**Biaxial strain in the (0001) plane as a control on the mean nearest-neighbour distance of Mg3Al2O6 (R3m)**

Using PBEsol in VASP, we look for the biaxial strain in the (0001) plane that brings the mean nearest-neighbour distance of Mg3Al2O6 (R3m) to 1.9198 Å, allowing a tolerance of 0.0010 Å. No settings other than -1.6, -0.8, 0, +0.8 and +1.6 % were considered in the runs.

The search opens with a run at +1.6 %, which gives 1.9311 Å. The current value is too high, and the physics offers a clear guide here: stretching a crystal usually moves its atoms apart. Following this, the search turns to 0 %, where the value is 1.9203 Å. With 1.9203 Å at 0 %, the target is met, and the search is complete after two runs.